Task: pick out, from 11 crystals that contain hafnium, one with a formation energy of −3.35 eV/atom (within 0.10 eV/atom). The formation energy comes from PBE runs in VASP, one crystal per run.

The table below gives the known mean atomic mass of each candidate.

```
candidate,mean atomic mass (u)
BaHfTi2O6 (P4/mmm),50.8
KLaHf2Se6 (P4/mmm),100.9
MgHf11Si8 (P4/m),110.6
HfSi2Ge2C (Cm),65.3
Lu2HfSiO7 (Cm),60.8
CaHfTeO2 (I4mm),75.6
Hf5CoSn3 (P6_3/mcm),145.3
Hf3Ti4N7 (Immm),58.9
Hf4W2C3N3 (Pm),96.6
Sc2ZrHfO7 (Cmc2_1),42.9
ZrHf3O8 (C222),62.9
```

Earlier results for crystals that contain hafnium show a pattern. Those with a higher mean atomic mass mostly have a higher formation energy. This guides our choice. KLaHf2Se6 comes first. Its formation energy is −1.35 eV/atom. A lower mean atomic mass should bring the value down. So we try Hf3Ti4N7, at 58.9 u. The result is −1.73 eV/atom. This is above the target. Next comes Sc2ZrHfO7, whose mean atomic mass is lower: 42.9 u. It gives −3.29 eV/atom. That matches −3.35 eV/atom. The search ends after three runs.